# Finding the biaxial strain in the (0001) plane that gives AlN (wurtzite) a desired minimum direct gap

The question here is at which biaxial strain in the (0001) plane the minimum direct gap of AlN (wurtzite) reaches 4.599 eV, within 0.040 eV. Calculations with r2SCAN in the unnamed plane-wave code are used to answer it. Calculations are available only at the following settings: 0, +1.2, +2.4 and +3.6 %.

At 0 %, the first run gives 4.880 eV. Starting at the limit of the range, the first run gave too high a value. The remaining settings all lie on one side of it. Of these, +2.4 % comes next. Its run gives 4.371 eV. The last two runs, joined by a straight line, suggest about +1.3 %. We therefore try +1.2 %, the nearest available setting, which gives 4.623 eV. The result at +1.2 %, 4.623 eV, is close enough to 4.599 eV, so we stop here after three runs.

For reference, all of the runs discussed so far are collected in the following table in the order in which they were made.

| strain (%) | minimum direct gap (eV) |
|---|---|
| 0 | 4.880 |
| 2.4 | 4.371 |
| 1.2 | 4.623 |